# Screening crystals that contain selenium for a target maximum zone-centre phonon frequency without LO shift

The search covers 10 crystals that contain selenium, with the goal of a maximum zone-centre phonon frequency without LO shift of 384 cm⁻¹ within 8 cm⁻¹. One candidate at a time is calculated with PBE, run in CP2K 2026.2. The table below gives the mean nearest-neighbour distance of each candidate, taken from earlier calculations.

| candidate | mean nearest-neighbour distance (Å) |
|---|---|
| Ge3SnSe2S2 (Imm2) | 2.5940 |
| LaTiSeO2 (P4/mmm) | 2.2982 |
| LiAgSe (P4/mmm) | 2.5657 |
| Sn2PbSe3 (P-3m1) | 3.0553 |
| SrHfSe3 (cubic perovskite) | 2.8259 |
| Li2Se (antifluorite) | 2.6017 |
| SrSe (rock salt) | 3.1564 |
| ZrSe2 (fluorite) | 2.8640 |
| CdSnSeS (P4/mmm) | 2.8770 |
| Pb6SeS5 (C2/m) | 3.0160 |

Among crystals that contain selenium, a larger mean nearest-neighbour distance has mostly gone together with a lower maximum zone-centre phonon frequency without LO shift in earlier results, and the search uses this as a guide. The first candidate is ZrSe2, and its maximum zone-centre phonon frequency without LO shift comes out as 150 cm⁻¹. To raise the value toward the target, we move to a smaller mean nearest-neighbour distance with LaTiSeO2, whose mean nearest-neighbour distance is 2.2982 Å. Its result is 385 cm⁻¹. This crystal meets the requirement, and the search is complete after two runs.